## Biaxial strain in the (001) plane required for a given volume per atom in HfTiCN (P4/mmm)

For HfTiCN (P4/mmm), the biaxial strain in the (001) plane is varied until the volume per atom comes to 11.26 Å³ within 0.01 Å³. Method: PBE, program: Quantum ESPRESSO. Calculations can be carried out at 0, +0.5, +1 and +1.5 % and at no other settings.

At 0 %, 11.08 Å³ is obtained. The value so far is too low. Since stretching a crystal usually gives it more volume, the next setting was taken on the side this indicates: +1 %, which gave 11.26 Å³. The result lies within the tolerance of the target, so the search was ended after two runs.